Calculations at the r2SCAN level with the unnamed code were used to find the biaxial strain in the (001) plane for which the density of Ca2TiSiO6 (Fm-3m) equals 3.87 g/cm³ to within 0.01 g/cm³. Only the settings 0, +1.5, +3 and +4.5 % could be sampled in the calculations.

A first run at 0 % gave 4.11 g/cm³. The value obtained so far was too high. Since stretching a crystal usually lowers its density, the search moved to +3 %, which gave 3.95 g/cm³. The target is reached at about +4.5 % according to a straight line through the last two results. At +4.5 %, the closest available setting, 3.87 g/cm³ was found. With this value, the target is reproduced within the tolerance, and the search was terminated.

All runs described above are listed in the following table in the order in which they were performed.

```
strain (%)	density (g/cm³)
0	4.11
3	3.95
4.5	3.87
```